This section determines the biaxial strain in the (0001) plane at which the volume per atom of ZnCdSe2 (R3m) reaches 26.00 Å³, within 0.05 Å³, using Stillinger-Weber calculations in LAMMPS 22 Jul 2025. Runs can be carried out at 0, +1, +2 and +3 %, and at no other setting.

Starting at 0 %, the calculation returns 25.08 Å³.

Physical reasoning fixes the next step. The present value is too low, and stretching a crystal usually gives it more volume, so the search continues with +2 %, giving 25.71 Å³.

Following a straight line through the two latest results leads to about +2.9 %. The nearest setting, +3 %, produces 26.02 Å³.

The result therefore matches the target of 26.00 Å³ within the tolerance, and no further runs are needed.